The question addressed here is which of 14 crystals with the zinc-blende structure reaches a band gap of 1.67 eV, allowing a deviation of 0.10 eV. Candidates were calculated singly with optB86b-vdW in VASP 6.6.1.

For each candidate, the mean nearest-neighbour distance has already been calculated. These values are collected below.

| candidate | mean nearest-neighbour distance (Å) |
|---|---|
| InN | 2.17 |
| AlAs | 2.47 |
| BeS | 2.11 |
| SnAs | 2.77 |
| CdSe | 2.66 |
| SiGe | 2.42 |
| TaC | 2.09 |
| AlSb | 2.68 |
| GaN | 1.96 |
| CuBr | 2.45 |
| ZrTe | 2.80 |
| GaSb | 2.67 |
| AlP | 2.38 |
| AlN | 1.90 |

Earlier results for crystals with the zinc-blende structure show that those with a larger mean nearest-neighbour distance mostly have a smaller band gap. This tendency guides the choice of the next candidate. The search begins with CdSe, which gives 0.43 eV. The value lies below the target. AlP, whose mean nearest-neighbour distance is smaller at 2.38 Å, is therefore calculated next and gives 1.61 eV. This crystal meets the target within the tolerance and is the one sought.